Finding the pressure that gives ZnPbTe2 (P-6m2) the wanted lattice parameter a

I looked for the pressure at which ZnPbTe2 (P-6m2) has a lattice parameter a of 4.3439 Å, within 0.0040 Å. The runs used PET-MAD-S 1.6+D3(BJ) in UPET. We can only run it at 0, 0.5, 1 and 1.5 GPa.

The first run, at 1 GPa, gave 4.2920 Å. The value so far is too low. We know that pressure usually shortens the lattice parameters. So I tried 0 GPa next. It gives 4.3435 Å. This lies within the tolerance of the target. The search took two runs.